We sought the biaxial strain in the (110) plane at which the mean nearest-neighbour distance of HfSiO4 (I4_1/amd) reaches 1.6881 Å to within 0.0008 Å, using r2SCAN0 calculations in the unnamed code. Runs are available at -2, -1, 0, +1 and +2 % and at no other settings.

At 0 %, the initial run gave a value of 1.6959 Å. The value obtained so far was too high. Since stretching a crystal usually moves its atoms apart, the next run used -2 %, which gave 1.6880 Å. The result is within the tolerance, and no further runs were needed. In total the search took two runs.